Using r2SCAN in VASP 6.6.1, runs on TaNbAsP (Imm2) are made at several values of biaxial strain in the (010) plane until the density comes to 9.573 g/cm³, within 0.020 g/cm³. Only the settings -3.6, -2.4, -1.2 and 0 % were available for the calculations.

The initial run at 0 % returned 9.459 g/cm³. It is known that stretching a crystal usually lowers its density. As the present value is too low, the search moved to -2.4 %, which gave 9.713 g/cm³. A straight line through the last two runs reaches the target at about -1.1 %. The nearest available setting, -1.2 %, gave 9.585 g/cm³. This result falls within the accepted tolerance around the target of 9.573 g/cm³. No further setting was tested.